Matching the strain normal to the plane of TiCo3 (Cu3Au type) to a goal through the biaxial strain in the (110) plane

At what biaxial strain in the (110) plane does the strain normal to the plane of TiCo3 (Cu3Au type) come to 1.10 %, within 0.20 %? Calculations with PBEsol in the unnamed code answer this. The available settings are limited to -3, -1.5, +1.5 and +3 %.

Starting at −1.5 %, the result is 0.09 %.

Our current value is too low, and a crystal that is stretched in a plane usually gets thinner across it. The search therefore moves to −3 %, which gives 1.23 %.

This lies within the tolerance around the target of 1.10 %, and the search stops after two runs.

Between the runs, the value would pass exactly 1.10 % at about −2.83 %, judging by interpolation.